Biaxial strain in its plane as a control on the maximum zone-centre phonon frequency without LO shift of HfIN (single layer)

For HfIN (single layer), we search for the biaxial strain in its plane that yields a maximum zone-centre phonon frequency without LO shift of 654.2 cm⁻¹ within 2.0 cm⁻¹, running PET-OMat-S+D3(BJ) calculations in UPET 0.3.1. We restrict the runs to -2, -1, 0, +1 and +2 %, and no intermediate settings are computed.

At +2 %, the first calculation yields 666.9 cm⁻¹. With the first run at the edge of the range and its value too high, every remaining candidate lies on one side. The search turns to 0 % and obtains 642.7 cm⁻¹. A linear estimate places the target at about +1.0 %. Taking the nearest available setting, +1 %, we obtain 655.0 cm⁻¹. The value now falls within the tolerance, which ends the search after three runs.